Target: mean nearest-neighbour distance of CdGeSb2Se5 (P3m1) equal to 2.822 Å within 0.001 Å, varying biaxial strain in the (0001) plane. Method rev-vdW-DF2, code Quantum ESPRESSO. The setting can only take the values -1, -0.5, 0, +0.5 and +1 %.

First run, at −1 %: 2.810 Å. The last value is too low, and stretching a crystal usually moves its atoms apart. The next setting is therefore 0 %, with a result of 2.819 Å. The last two runs, joined by a straight line, reach the target at roughly +0.33 %. At +0.5 %, the nearest possible setting, the result is 2.824 Å. The search ends without a setting inside the tolerance. 2.822 Å lies between the results of the neighbouring settings 0 % and +0.5 %. Of the two, +0.5 % is closer, with 2.824 Å. Drawing a straight line between both results gives about +0.30 % at the target.